# Tuning the lattice parameter c of Ba2Bi2O5 (P2_1/c) through the pressure

Using VASP 6.6.1 and r2SCAN, we look for the pressure at which the calculated lattice parameter c of Ba2Bi2O5 (P2_1/c) equals 5.967 Å, allowing a deviation of 0.010 Å. The calculations in this exercise can only be run at the following settings: 0, 1.5, 3 and 4.5 GPa.

Our first run is at 4.5 GPa, and it comes out at 5.918 Å.

Our current result is too low, and we know that pressure usually shortens the lattice parameters. This tells us which side of the range to search, and the next run, with 3 GPa, gives 5.970 Å.

This lies within the tolerance of the target, so the search ends here.

Interpolated between the runs, the setting for exactly 5.967 Å comes out at around 3.09 GPa.